## Finding the right pressure for a chosen Fermi velocity in Bi (Pm-3m)

We look for the pressure that gives Bi (Pm-3m) a Fermi velocity of 18.04 ×10⁵ m/s, within 0.03 ×10⁵ m/s. Each run is an r2SCAN+rVV10 calculation in VASP. Runs were possible at a fixed set of settings only. These were 0, 1, 2 and 3 GPa.

We start at 0 GPa. The result is 17.84 ×10⁵ m/s. A value that is too low at an end of the range leaves just one direction to go. So the search moves to 1 GPa. This run gives 18.05 ×10⁵ m/s. That is within the tolerance, and the search ends.